For AlP (zinc blende), which thickness of a film with (110) faces gives a minimum direct gap of 1.79 eV, within 0.04 eV? We answer this with calculations in VASP 6.6.1, using PBEsol. Before these calculations, the structures were relaxed with PBE. Runs are possible at 3.9, 7.8, 11.7 and 15.6 Å and at no other settings.

At 15.6 Å, the starting point, the result is 1.61 eV. With the first run already at an end of the range and its value too low, there was just one direction left to go. Moving that way to 11.7 Å gave 1.63 eV.

The direction was right, but the step fell short, so we continue to 7.8 Å. The result is 1.77 eV. The value lies inside the tolerance, so the search finishes with three runs.